Which of 13 crystals of space group Cm has a shear modulus of 59.3 GPa, within 3.0 GPa? To answer this, we calculated the shear modulus of the candidates one at a time, with PET-OMAD-S in UPET. The table below lists the volume per atom of the candidates, taken from calculations carried out earlier.

| candidate | volume per atom (Å³) |
|---|---|
| Ca2MgCd3Sb4 | 27.748 |
| MgZn3Hg2S6 | 21.621 |
| Mg6SbAs3 | 22.185 |
| Sc3AlGaIn3N8 | 11.110 |
| Ag2HgSnSe3S | 26.410 |
| TiTaNb2Al8 | 15.777 |
| Ga3In3Sb2AsP3 | 25.788 |
| ScAl2Ga3N6 | 11.510 |
| ScGaN2 | 12.389 |
| Li2TiCu2S4 | 17.901 |
| Al2PN | 14.750 |
| Al3Ga3Sb5P | 27.203 |
| Zn2Cd3HgTe6 | 32.138 |

Among crystals of space group Cm, a larger volume per atom has generally gone together with a lower shear modulus in earlier results, so the search was steered accordingly.

For Sc3AlGaIn3N8, the first candidate, the shear modulus turned out to be 109.3 GPa. This is too high, so we turned next to a crystal with a larger volume per atom, namely Mg6SbAs3, whose volume per atom is 22.185 Å³. It gave 18.5 GPa. Following a straight line through the previous two results, we looked for a volume per atom near 17.209 Å³. The best match left was Li2TiCu2S4, with 17.901 Å³, and it gave 22.4 GPa. The result was too low. We therefore chose a candidate with a smaller volume per atom, ScAl2Ga3N6 with 11.510 Å³, and obtained 84.0 GPa. The last two results, joined by a straight line, suggest a volume per atom of about 14.073 Å³. The nearest remaining candidate is Al2PN (14.750 Å³), for which we found 59.6 GPa. This is the crystal that was sought, so the search ended here after five runs.